The question is at which pressure the lattice parameter a of YSe (rock salt) comes to 5.6870 Å, within 0.0050 Å. It was answered by calculations with rSCAN using GPAW 26.7.0. Runs are restricted to the settings 0, 1.5, 3 and 4.5 GPa.

The calculation at 0 GPa, the first of the series, gave 5.7502 Å. The result up to this point was too high. This, together with the fact that pressure usually shortens the lattice parameters, led to 1.5 GPa being calculated next, and 5.7173 Å was obtained.

According to a straight line through the two latest results, the target lies at about 2.9 GPa. At 3 GPa, the nearest possible setting, 5.6869 Å was obtained. The value agrees with the target of 5.6870 Å within the tolerance, and the search was therefore stopped after three runs.